Calculations with PBE in VASP 6.6.1 determine the pressure that brings the density of TaVN2 (P-6) to 10.30 g/cm³ within 0.01 g/cm³. Only the settings 0, 1.5, 3, 4.5 and 6 GPa are available for runs.

The first run, at 0 GPa, gives 10.25 g/cm³. 3 GPa comes next, because the value is too low and pressure raises the density. It yields 10.36 g/cm³. A straight line through the last two results points to about 1.4 GPa. The nearest setting, 1.5 GPa, gives 10.30 g/cm³. The search is complete after three runs, as this result lies within tolerance.